At which share of Ge replaced by Si does the Debye temperature of Ge (diamond) reach 565.2 K, to within 10.0 K? Calculations with PBEsol in GPAW answer the question. The available runs cover 0, 37.5, 50, 87.5 and 100 % and nothing in between.

Starting from 100 %, the calculation gives 623.2 K. An extreme setting was tried first, and the result was too high. The settings on the far side of it do not exist, so the search turns to 87.5 %. This run gives 563.9 K. This result falls inside the tolerance, and the search stops here.